For GaIn3S4 (Cm), the aim is to find the biaxial strain in the (100) plane at which the minimum direct gap comes to 0.818 eV within 0.040 eV. Calculations with LDA, carried out in SIESTA 5.4.2, settle the matter. The crystal structures used here had been relaxed beforehand with r2SCAN+D3(BJ). The calculations, however, can be carried out only at the settings -2, -1, 0, +1 and +2 %, and the answer must therefore be sought among these values.

Starting at 0 %, one obtains 0.704 eV. Being too low, this calls for a change of setting, but its direction cannot be told from one run. A second run at −1 % gives 0.913 eV. The search ends without a setting that meets the tolerance. The neighbouring settings −1 % and 0 % give results on either side of 0.818 eV, but neither lies close enough to it. The nearer of the two is −1 %, with 0.913 eV, and a straight line between the two results reaches 0.818 eV at about −0.5 %.